The aim is to find which of 14 crystals of four elements has a band gap of 2.347 eV, to within 0.100 eV. The band gap is calculated with PBEsol in VASP, one candidate at a time. Values of the mean nearest-neighbour distance for all candidates, obtained in earlier calculations, are collected in the table below.

| candidate | mean nearest-neighbour distance (Å) |
|---|---|
| Be2GaCuS4 (I-42m) | 2.1569 |
| NbRuCN (P3m1) | 2.0780 |
| Cr2Co2SiGe (P-6m2) | 2.3511 |
| HfNbSiC (P4/mmm) | 2.4213 |
| MgAl4GeN6 (Cm) | 1.8771 |
| AlIn2SbAs2 (I-4m2) | 2.5984 |
| Pb5Te2SeS2 (R3m) | 2.8455 |
| Al2Ga3Sb3P2 (Imm2) | 2.4591 |
| Y2AlRe2Sb (Amm2) | 2.7117 |
| HfGe2SnO8 (I-4m2) | 1.8109 |
| NaAsTeSe (R3m) | 2.8177 |
| Y2Al2GaN5 (R3m) | 1.9734 |
| In4BAs2P3 (R3m) | 2.4147 |
| ZrHfGe2O8 (P422) | 1.8589 |

Previous work on crystals of four elements shows that a larger mean nearest-neighbour distance usually goes with a smaller band gap. Within crystals of four elements, this serves as a guide when choosing which candidate to calculate.

The search starts with Y2AlRe2Sb, which gives 0.000 eV.

That falls short, so the next candidate is NbRuCN, with a smaller mean nearest-neighbour distance of 2.0780 Å. The calculation gives 0.000 eV.

Too low, so the search moves to a smaller mean nearest-neighbour distance. HfGe2SnO8, at 1.8109 Å, yields 2.366 eV.

This is the crystal sought, as its value is close enough to 2.347 eV.